Runs with WC in Quantum ESPRESSO are made on 8 crystals of space group P4mm, one candidate at a time, to find one with a density of states near the Fermi level of 0.259 states/eV per atom to within 0.010 states/eV per atom. Before these calculations, all structures were relaxed with r2SCAN.

Each candidate's mean atomic mass is already on hand and is given in the table below.

| candidate | mean atomic mass (u) |
|---|---|
| TiTaV2Ge2 | 79.33 |
| ZrTaV2Ge2 | 86.55 |
| Ba2VBiN4 | 73.83 |
| TaV2MoGe2 | 87.34 |
| NbCr2MoN2 | 53.48 |
| Ba2VPN4 | 51.58 |
| HfTaV2Ge2 | 101.10 |
| NbSnPb2O6 | 72.20 |

Among crystals of space group P4mm, a higher mean atomic mass has mostly gone with a higher density of states near the Fermi level in earlier results. The search uses this as a guide. We begin with HfTaV2Ge2. Its density of states near the Fermi level is calculated as 0.411 states/eV per atom. As the result is above the target, the next candidate should have a lower mean atomic mass. TaV2MoGe2, at 87.34 u, comes out at 0.763 states/eV per atom. TaV2MoGe2 does not follow the rule of thumb: its result is further from the target. Mean atomic mass alone is not enough to guide the choice, and we go on. Since that is too high, Ba2VPN4 is run next for its lower mean atomic mass (51.58 u). It gives 0.252 states/eV per atom. This crystal meets the target of 0.259 states/eV per atom, so no further candidates need checking.